From 9 crystals that contain germanium, find one with a minimum direct gap of 0.40 eV, to within 0.06 eV. Candidates are calculated singly with PBE+D2 in Quantum ESPRESSO. All structures come from an earlier relaxation with PBEsol, a different method. The mean atomic mass of each candidate is already known:

```
candidate	mean atomic mass (u)
SiGe (wurtzite)	50.36
SiGe (zinc blende)	50.36
Si5Ge (Imm2)	35.51
SiGe (Imm2)	50.36
Ge3N4 (I-43d)	39.13
Si7Ge5 (P3m1)	46.65
SiGe (Cm)	50.36
SiGe7 (P-43m)	67.06
GeO2 (P3_221)	34.88
```

Among crystals that contain germanium, a higher mean atomic mass has mostly gone with a smaller minimum direct gap in earlier results, so the search uses this as a guide.

The first candidate is GeO2, with a minimum direct gap of 3.53 eV. Since the value is too high, the search moves to a higher mean atomic mass. The choice is SiGe7 (67.06 u), which gives 0.30 eV. Below the target: a lower mean atomic mass is needed, and SiGe (wurtzite), at 50.36 u, gives 0.44 eV. Here the crystal meets the target of 0.40 eV, and no further candidates need checking.